The task is to find which of 15 crystals that contain nitrogen has a density of 15.7 g/cm³, within 0.5 g/cm³. The density is calculated for one candidate at a time with PBE in VASP.

To guide the choice, here is the mean atomic mass of every candidate, known before the search.

| candidate | structure | mean atomic mass (u) |
|---|---|---|
| ZrHfN2 | R-3m | 74 |
| NbV2N3 | P-6m2 | 39 |
| Zr2Hf2C3N | R3m | 74 |
| Ga3InAs3N | Pmm2 | 70 |
| ScGaIn3N5 | R3m | 53 |
| ScTiN2 | Pmmn | 30 |
| TaW2CN2 | Amm2 | 98 |
| Al4PS3N | P-6m2 | 28 |
| H4NF | P6_3mc | 6 |
| HfW5CN5 | P3m1 | 98 |
| Sc4AlInN6 | Pmmm | 34 |
| LiSiNO | Pca2_1 | 16 |
| Ta2VCN2 | P3m1 | 75 |
| B6SbP2N3 | P31m | 24 |
| V5WN6 | C2/m | 44 |

Among crystals that contain nitrogen, a higher mean atomic mass has mostly gone with a higher density in earlier results, and the search uses this to choose the next candidate.

For the first candidate, LiSiNO, the calculation gives 2.7 g/cm³. The target lies above this result, so the search continues with TaW2CN2, which has a higher mean atomic mass of 98 u. It yields 15.3 g/cm³. Its result is within the tolerance, so the search stops here with this crystal as the answer.